### Ti4CrC5 (R-3m): the biaxial strain in the (0001) plane at which a target mean nearest-neighbour distance is reached

It is to be determined at which biaxial strain in the (0001) plane a mean nearest-neighbour distance of 2.117 Å ± 0.001 Å is obtained for Ti4CrC5 (R-3m). PBE calculations are run in VASP for this. Runs may be carried out at -1.5, -1, -0.5 and 0 %, and at no other settings.

First, 0 % is tried. This gives 2.128 Å.

It is known that stretching a crystal usually moves its atoms apart. With the current value too high, the search was therefore moved to −1 %, which gave 2.117 Å.

This result is accepted, as it falls within the tolerance of the target. The search required two runs.